For HfSeS (P3m1), the biaxial strain in the (0001) plane is sought at which a mean nearest-neighbour distance of 2.594 Å is obtained, with a tolerance of 0.001 Å. All runs were carried out with PBE+D3(BJ) in VASP 6.6.1. The settings accessible to the calculations are restricted to -1, 0, +1 and +2 %.

The first calculation, at 0 %, gives 2.579 Å. It is known that stretching a crystal usually moves its atoms apart. With the value so far too low, +2 % was therefore calculated next, giving 2.594 Å. Since the deviation from 2.594 Å is within the tolerance, this setting was accepted and the search was terminated after two runs.